## Which strain along [001] under uniaxial stress gives LiF (rock salt) the wanted volume per atom

For LiF (rock salt), we vary the strain along [001] under uniaxial stress and calculate the volume per atom with PBEsol in Quantum ESPRESSO until it meets 8.098 Å³, within 0.008 Å³. We can run calculations only at 0, +1, +2 and +3 %.

The first run, at 0 %, gives 8.037 Å³. Because stretching a crystal usually gives it more volume, a result that is too low points to +1 % as the next setting. That run gives 8.076 Å³. A linear estimate from the last two runs puts the target near +1.6 %. We run at +2 %, the closest available setting, and obtain 8.116 Å³. The search ends without a match. +1 % and +2 % are adjacent settings whose results enclose the target of 8.098 Å³, but neither lies within the tolerance. The best result comes from +2 %, which gives 8.116 Å³. Interpolating linearly, the target corresponds to about +1.6 %.